There are 10 crystals that contain yttrium to choose from. We look for one with a density of states near the Fermi level of 0.16 states/eV per atom, within 0.02 states/eV per atom. The density of states near the Fermi level is calculated with AM05 in SIESTA 5.4.2, one candidate at a time. These calculations start from structures relaxed with PBE. For all candidates, the mean atomic mass is known in advance. It is listed below.

```json
[
  {"candidate": "Y2AlGe2Sn", "structure": "C2/m", "mean atomic mass (u)": 78},
  {"candidate": "YInAs2N4", "structure": "P-4m2", "mean atomic mass (u)": 51},
  {"candidate": "YPt2Sn2", "structure": "I4/mmm", "mean atomic mass (u)": 143},
  {"candidate": "YInB2N4", "structure": "Pmm2", "mean atomic mass (u)": 35},
  {"candidate": "YPt2Sb2", "structure": "I4/mmm", "mean atomic mass (u)": 145},
  {"candidate": "YFeTe3", "structure": "cubic perovskite", "mean atomic mass (u)": 106},
  {"candidate": "YPt2Pb2", "structure": "I4/mmm", "mean atomic mass (u)": 179},
  {"candidate": "YGa2Pt2", "structure": "I4/mmm", "mean atomic mass (u)": 124},
  {"candidate": "YInSb2N4", "structure": "Pmm2", "mean atomic mass (u)": 63},
  {"candidate": "YPt2Si2", "structure": "I4/mmm", "mean atomic mass (u)": 107}
]
```

The choice is guided by earlier results for crystals that contain yttrium. In those, the mean atomic mass and the density of states near the Fermi level mostly increase together. A higher mean atomic mass therefore points to a higher density of states near the Fermi level.

The first candidate is YInB2N4. Its density of states near the Fermi level comes out as 0.05 states/eV per atom.

The last result is too low. We therefore try YInSb2N4, whose mean atomic mass of 63 u is higher. This gives 0.16 states/eV per atom.

The tolerance is met. We have found the crystal we were looking for.